This entry searches 10 crystals with the fluorite structure for a Fermi velocity of 8.382 ×10⁵ m/s within 0.200 ×10⁵ m/s, calculating one candidate at a time by SCAN in VASP 6.6.1. From earlier calculations, the candidates have the volumes per atom shown here.

```
candidate  volume per atom (Å³)
CdH2                      10.72
SbO2                      11.93
MoSi2                     16.33
CoSi2                     12.40
PtSn2                     22.01
IrSn2                     20.81
NiSi2                     12.96
HfSi2                     19.91
TiH2                       7.04
CoGe2                     14.48
```

The choice is guided by a trend seen earlier for crystals with the fluorite structure. Where the volume per atom is larger, the Fermi velocity is mostly higher as well.

1. I start with PtSn2 and obtain 9.276 ×10⁵ m/s.
2. The value exceeds the target. Next comes HfSi2, with a smaller volume per atom of 19.91 Å³, and it gives 4.398 ×10⁵ m/s.
3. A straight line through the last two results puts the target at a volume per atom of about 21.63 Å³. Of the candidates left, IrSn2 comes nearest with 20.81 Å³, and it gives 8.322 ×10⁵ m/s.

With this result the crystal matches the target, and I stop.